Which of 12 crystals that contain bismuth has a Debye temperature of 160.3 K, within 10.0 K? I worked through them one at a time with PBEsol calculations in the unnamed code. For each candidate, the mean nearest-neighbour distance is known from earlier calculations and is shown below.

\begin{tabular}{lrr}
\hline
candidate & structure & mean nearest-neighbour distance (Å) \\
\hline
LiCdBi & P4/nmm & 2.967 \\
Ni2SnBi & P-6m2 & 2.561 \\
Li2NbBiO6 & P4/m & 2.067 \\
CaCuBi & P6\_3mc & 2.820 \\
BaBiAsO6 & P312 & 1.982 \\
NaBiSe2 & R-3m & 2.957 \\
ScAlBi2O6 & P4/mmm & 2.056 \\
In3BiS6 & P2\_1/m & 2.553 \\
Li4TaNb2BiO12 & R3 & 1.950 \\
YBi3Se2O4 & Amm2 & 2.453 \\
ScGeBiTe4 & Cmme & 2.926 \\
SrBiClO2 & Cmcm & 2.456 \\
\hline
\end{tabular}

In earlier results for crystals that contain bismuth, the ones with a larger mean nearest-neighbour distance mostly had a lower Debye temperature, which is what I used here.

I started with NaBiSe2, which gives 210.8 K. With the value too high, the next candidate is LiCdBi, with a larger mean nearest-neighbour distance (2.967 Å). It yields 165.3 K. That does it: LiCdBi gives 165.3 K, close enough to 160.3 K. It took two runs.